We look among 8 films with (100) faces that contain selenium for one whose surface energy equals 0.23 J/m² to within 0.01 J/m². Each candidate in turn receives an LDA calculation in GPAW.

The table below lists the mean nearest-neighbour distance for every candidate, taken from earlier calculations.

```
candidate         crystal structure    film  mean nearest-neighbour distance (Å)
PdSe2(100)                     Pa-3   9.3 Å                                2.439
CuBiSeO(100)                 P4/nmm   7.7 Å                                2.248
GaCu2BSe4(100)                  I-4  13.3 Å                                2.151
GaTlSe2(100)                 I4/mcm  11.7 Å                                2.606
Zn3SeS2(100)                   Imm2   5.7 Å                                2.261
Sc2GeTe2Se2(100)               Imm2   8.3 Å                                2.634
Li2Bi2Se3S(100)                Imm2   8.4 Å                                2.659
Bi2Se3(100)                    Pnma  17.5 Å                                2.765
```

The choice of the next candidate follows a trend seen in earlier results for films with (100) faces that contain selenium: a larger mean nearest-neighbour distance mostly comes with a lower surface energy.

The first candidate is Zn3SeS2(100), and its surface energy comes out as 0.64 J/m². The value lies above the target. We therefore choose GaTlSe2(100), with a larger mean nearest-neighbour distance of 2.606 Å, and obtain 0.28 J/m². From a linear estimate through the last two points, the target requires a mean nearest-neighbour distance near 2.654 Å. The nearest remaining candidate is Li2Bi2Se3S(100), at 2.659 Å, which gives 0.42 J/m². The rule of thumb fails for Li2Bi2Se3S(100), whose result lies further from the target. The mean nearest-neighbour distance therefore does not determine everything, and we carry on. We are above the target and move to Bi2Se3(100), whose mean nearest-neighbour distance of 2.765 Å is larger. This gives 0.23 J/m². With this crystal the search reaches its goal. It takes four runs in all.